**Finding the thickness of a film with (001) faces that gives Cu (fcc) the work function we want**

We want the thickness of a film with (001) faces at which the work function of Cu (fcc) reaches 4.618 eV, within 0.008 eV, and we find it with PBE calculations in GPAW 26.7.0. The runs are limited to 5.4, 10.9, 16.3 and 21.7 Å, and nothing in between.

At 16.3 Å, our first calculation gives 4.521 eV.

We're below the target, but with a single run we can't tell which direction helps. So we run at 21.7 Å and get 4.467 eV.

That moves the value the wrong way, so we try 10.9 Å on the opposite side and get 4.539 eV.

Good direction, too short a step. We go further, to 5.4 Å, and get 4.622 eV.

That is within the tolerance, so we stop here after four runs.